Control of the lattice parameter a of NaBrO3 (P2_13) through the share of Br replaced by I

At what share of Br replaced by I does the lattice parameter a of NaBrO3 (P2_13) come to 6.740 Å, within 0.005 Å? Calculations with PBEsol in VASP provide the answer. Only a fixed set of settings could be run, namely 0, 25, 50, 75 and 100 %.

I began at 100 %, which gave 6.779 Å. Since the first result, taken at the outermost setting, was too high, only one direction was left to explore. The next run used 75 % and returned 6.760 Å. According to a linear estimate, the target lies at about 49 %. The run at 50 %, as close to this as the settings allow, gave 6.737 Å. Since this value lies within the tolerance, no further runs were needed, and the search took three runs in total.